## Screening crystals of space group I-4m2 for a target volume per atom

Among 9 crystals of space group I-4m2, which one has a volume per atom of 13.46 Å³, to within 0.60 Å³? Candidates are calculated one after the other with PBE+D4 in CP2K.

Each candidate is listed below together with its mean atomic mass, which is already known.

| candidate | mean atomic mass (u) |
|---|---|
| GaIn2As2P | 80 |
| In3SbP2 | 88 |
| Al3SbAs2 | 59 |
| MgZn2O3 | 34 |
| Zn8Te4Se3S | 81 |
| AlGa2SbAs2 | 73 |
| Al3Ga2Sb5 | 83 |
| In5SbAs4 | 100 |
| Ga3AsP2 | 58 |

For crystals of space group I-4m2, previous results indicate that the volume per atom is mostly larger where the mean atomic mass is higher. The next candidate is chosen on this basis. The search begins with Al3SbAs2. Its volume per atom is calculated to be 24.83 Å³. The target has been exceeded, which calls for a lower mean atomic mass. The next candidate is MgZn2O3, with 34 u, and the result is 12.17 Å³. As the result is too low, a candidate with a higher mean atomic mass is taken next. For Ga3AsP2 (58 u), the calculation gives 21.07 Å³. After three runs, the workflow stops with no result in the required range. The selection rule, applied to the values computed so far, indicates a mean atomic mass between 34 u and 58 u for the wanted crystal. None of the candidates not yet computed lies in this range. The value closest to it is 12.17 Å³, obtained for MgZn2O3.